Selecting from crystals that contain zirconium by maximum zone-centre phonon frequency without LO shift

Sought among 13 crystals that contain zirconium: a maximum zone-centre phonon frequency without LO shift of 371.28 cm⁻¹, within 10.00 cm⁻¹. Candidates are calculated one at a time with PET-OMat-S in UPET 0.3.1.

Earlier calculations give the bulk modulus of each candidate:

\begin{tabular}{lrr}
\hline
candidate & structure & bulk modulus (GPa) \\
\hline
ZrAlC2 & P4/mmm & 181.71 \\
ZrHfCN & Pm & 234.53 \\
Zr2CoNi2RuSi4 & C222 & 171.53 \\
ZrSi2C3 & I-4m2 & 175.64 \\
Zr4CN3 & C2/m & 232.47 \\
ZrMoSiC & R3m & 163.91 \\
Zr3MoSi4 & Pm & 151.88 \\
Zr5TaSi2C4 & P-3m1 & 171.28 \\
ZrHf2MoN4 & P4mm & 253.81 \\
ZrHf4N5 & Immm & 250.71 \\
ScZrHf2 & Pmm2 & 88.30 \\
ZrTi2WN4 & P-3m1 & 264.38 \\
ZrHfSi3 & Cc & 132.18 \\
\hline
\end{tabular}

Among crystals that contain zirconium, those with a higher bulk modulus have mostly had a higher maximum zone-centre phonon frequency without LO shift in earlier results, which guides the search. For ZrSi2C3, the first candidate, maximum zone-centre phonon frequency without LO shift is 784.36 cm⁻¹. The result is too high, which points to a lower bulk modulus. The next candidate is therefore ZrHfSi3, with a bulk modulus of 132.18 GPa, and it gives 370.56 cm⁻¹. Match found after two runs: this crystal meets 371.28 cm⁻¹ within tolerance.